We look for the shear strain between [110] and [001] that gives Ir (fcc) a mean nearest-neighbour distance of 2.676 Å, to within 0.002 Å. Each run is an r2SCAN calculation in GPAW 26.7.0. For this search, the available settings are 0, +1.5, +3 and +4.5 %. Values in between cannot be calculated.

The search begins at +3 %, with a result of 2.691 Å. That is too high. One run does not show which way to go. So a second run follows at 0 %. It gives 2.720 Å.

The linear estimate from the last two runs is +4.6 %. Nearest to that is +4.5 %, which gives 2.677 Å. The result matches 2.676 Å within the tolerance. We stop here.